# Selecting from crystals of four elements by longitudinal speed of sound

Problem: which of the 11 crystals of four elements has a longitudinal speed of sound of 6.28 km/s, to within 0.10 km/s? The longitudinal speed of sound is calculated with PBEsol in VASP 6.6.1, one candidate at a time.

We begin with the mean nearest-neighbour distance of each candidate, known from earlier calculations.

```
candidate    structure  mean nearest-neighbour distance (Å)
LaAl2Cu3O6        C2/m                               1.8958
ZnCdRh4O8        F-43m                               2.0370
Cs2HgSnTe4       I-42m                               3.0367
Ba3In2Cl2O5     I4/mmm                               2.4399
In4SbAsP2         Pmm2                               2.6077
Cs2CdPbF6        Fm-3m                               2.4581
Cs2NaScF6        Fm-3m                               2.2797
Ga2Ag2TeSe3       Fmm2                               2.5055
MgHg3Se2S2         R3m                               2.5651
SiGeSn2O8         Imm2                               1.8623
AlGa2InSb4        Pmm2                               2.6798
```

Among crystals of four elements, a larger mean nearest-neighbour distance has mostly gone with a lower longitudinal speed of sound in earlier results, and we use this to choose. Candidate 1 is Cs2NaScF6, with a longitudinal speed of sound of 3.94 km/s. The result is too low, so a crystal with a smaller mean nearest-neighbour distance comes next: SiGeSn2O8, with a mean nearest-neighbour distance of 1.8623 Å. It gives 7.42 km/s. A straight line through the last two results puts the target at a mean nearest-neighbour distance of about 1.9990 Å. Of those left, ZnCdRh4O8 is nearest (2.0370 Å) and gives 5.85 km/s. A linear estimate from the last two results gives a mean nearest-neighbour distance of roughly 1.9892 Å. The closest remaining candidate is LaAl2Cu3O6, at 1.8958 Å, which gives 6.34 km/s. That matches the target within the tolerance, and the search is complete after four runs.